## Band gap as a selection criterion within crystals that contain aluminium

Among 10 crystals that contain aluminium, which has a band gap of 6.1 eV, within 0.1 eV? To find out, we calculated the band gap of one candidate at a time with LDA (VWN) in FLEUR. Before these calculations, the structures were relaxed with a different method, PBEsol. The table below lists the mean atomic mass of each candidate, which is already known.

| candidate | mean atomic mass (u) |
|---|---|
| Al3AsP2 (I-4m2) | 36.3 |
| GaAlSb2 (P-4m2) | 85.1 |
| YScAlN3 (Imm2) | 33.8 |
| YScAlN3 (P3m1) | 33.8 |
| Al2O3 (R-3c) | 20.4 |
| AlGaAu (half-Heusler) | 97.9 |
| Mn6AlSnC2 (P4/mmm) | 49.9 |
| Al2GaN3 (P3m1) | 27.6 |
| SrAl2 (cubic Laves) | 47.2 |
| AlCoAg2 (P3m1) | 75.4 |

Among crystals that contain aluminium, a higher mean atomic mass mostly goes with a smaller band gap, according to earlier results. This guides which candidate to try next. Starting with Mn6AlSnC2, we obtain a band gap of 0.0 eV. This is below the target, so we turned to Al2O3, whose mean atomic mass of 20.4 u is lower. Its result is 6.1 eV. The target of 6.1 eV is met by Al2O3, with 6.1 eV. The search needed two runs.